Which of 8 crystals of space group P-4m2 has a basal-plane lattice thermal conductivity at 300 K of 49.20 W/(m K), to within 2.00 W/(m K)? To answer this, the basal-plane lattice thermal conductivity at 300 K is calculated for one candidate at a time, with PBEsol in VASP. Each candidate's Debye temperature, known from earlier work of this kind, is given in the table that follows.

```
candidate  elastic Debye temperature (K)
ZnSnAs2                           270.04
MgCdSe2                           203.69
Be4Te3Se                          352.46
MgHgSe2                           175.65
MgZnSe2                           249.02
Ga2AsP                            377.88
Zn3CdO4                           323.01
Al4AsP3                           484.03
```

The choice is guided by earlier results for crystals of space group P-4m2, in which those with a higher Debye temperature mostly have a higher basal-plane lattice thermal conductivity at 300 K as well. The search begins with ZnSnAs2, for which the calculation gives 19.02 W/(m K). As the result lies below the target, the next choice is Al4AsP3, with a higher Debye temperature of 484.03 K. It gives 48.16 W/(m K). This is the crystal that was sought, so the search stops after two runs.